Target: band gap of Tl3AsSe3 (R3m) equal to 0.44 eV ± 0.02 eV, varying the pressure. Method: r2SCAN, run in GPAW. Runs can be performed at 0, 1, 2 and 3 GPa, and at no other setting.

The search begins at 0 GPa, where the value obtained is 0.95 eV. An extreme setting was used first and gave a value above the target. The search is thus confined to the settings on the opposite side, of which 2 GPa is taken next. It yields 0.58 eV.

A straight line through the last two runs reaches the target at about 2.8 GPa. The nearest available setting is 3 GPa, which gives 0.45 eV. With this result the target of 0.44 eV is reached within the tolerance, and the search stops.